Runs with r2SCAN in the unnamed plane-wave code determine at which pressure the lattice parameter c of MoSi2 (I4/mmm) equals 7.8168 Å, within 0.0050 Å. The search is limited to the settings 0, 3, 6 and 12 GPa.

A first run at 12 GPa returns 7.7122 Å. Because pressure usually shortens the lattice parameters, a result that is too low points to 6 GPa as the next setting. That run gives 7.7624 Å.

A straight line through the two latest results meets the target near -0.5 GPa, so the next run uses 0 GPa and returns 7.8188 Å. With the result inside the tolerance around the target of 7.8168 Å, the search finishes after three runs.